The question here is which share of Al replaced by In gives AlCuO2 (R-3m) a Poisson's ratio of 0.3272, within 0.0040. We calculate the Poisson's ratio with PBEsol, using VASP. Our runs are limited to the settings 0, 33.3, 66.7 and 100 %.

The first run, at 100 %, gives 0.3750. I start at one end of the range, and the result is too high. This leaves settings on one side only. With 33.3 %, the value becomes 0.3251. We reach the target at 33.3 %, with a result of 0.3251, after two runs. Interpolation between the runs places the exact value of 0.3272 at about 36.1 %.